**Finding the share of Cl replaced by Br that brings KLaCl4 (R-3m) to a chosen density**

We look for the share of Cl replaced by Br that brings the density of KLaCl4 (R-3m) to 3.70 g/cm³, within 0.04 g/cm³, using PBE calculations in Quantum ESPRESSO. We can compute the crystal only at 0, 25, 50, 75 and 100 %.

A first calculation at 100 % yields 3.79 g/cm³. The search starts at an extreme setting, and the value there is too high. That leaves only one direction to go. Setting 75 % comes next and yields 3.58 g/cm³. The target of 3.70 g/cm³ lies between the results for 75 % and 100 %, two neighbouring settings, yet neither result falls within the tolerance. The closer one is 100 %, with 3.79 g/cm³. A straight line between the two results reaches the target at about 89 %.